### Biaxial strain in the (100) plane and the volume per atom of SiSe2 (Ibam)

For SiSe2 (Ibam), the question is which biaxial strain in the (100) plane gives a volume per atom of 26.574 Å³ within 0.060 Å³. Each run is a PBE+D3(BJ) calculation in ABINIT. Calculations are available only at -1.5, -0.75, 0, +0.75 and +1.5 %.

The search begins at 0 % with a result of 26.913 Å³.

The current result is too high, and stretching a crystal usually gives it more volume. The search therefore moves to -0.75 %. This gives 26.596 Å³. The result meets the target of 26.574 Å³ within the tolerance. The search is complete.